For Ga7InSe4S4 (Cm), the question is which strain along [010] under uniaxial stress brings the mean nearest-neighbour distance to 2.4197 Å, within 0.0006 Å. Runs with PBE+D3(BJ) in GPAW settle it. Calculations are available only at the following settings: -2, -1, 0, +1 and +2 %.

The first run, at 0 %, gives 2.4177 Å.

It helps here to recall that stretching a crystal usually moves its atoms apart. The value obtained so far is too low, so the next run uses +1 %, on the side this indicates, and yields 2.4197 Å.

That is within the tolerance, and the search stops here.